The task is to identify which of 10 crystals of space group Pmc2_1 that contain nickel has a Young's modulus of 57.6 GPa, within 3.0 GPa. The Young's modulus is calculated for one candidate at a time with SevenNet-0 in SevenNet 0.13.0. Values of the volume per atom from earlier calculations are available for all candidates and are tabulated below.

| candidate | volume per atom (Å³) |
|---|---|
| NiPdSiGe | 14.26 |
| VNiRu2Si2 | 12.76 |
| Ni4Si3Ge | 12.56 |
| YTiCoNi | 16.82 |
| CoNiSiGe | 12.66 |
| Ni2SiGe | 12.92 |
| CoNi3Si2 | 10.90 |
| TiNi2MoSi2 | 12.99 |
| Ni3PtGe4 | 14.38 |
| YHfCoNi | 17.91 |

Previous results for crystals of space group Pmc2_1 that contain nickel suggest that a larger volume per atom is mostly accompanied by a lower Young's modulus. The next candidate is chosen on this basis.

1. Starting with VNiRu2Si2, the calculation yields a Young's modulus of 121.0 GPa.
2. The result lies above the target, so YHfCoNi is taken next because of its larger volume per atom of 17.91 Å³. It gives 58.2 GPa.

This is the crystal in question, and no further candidates are examined.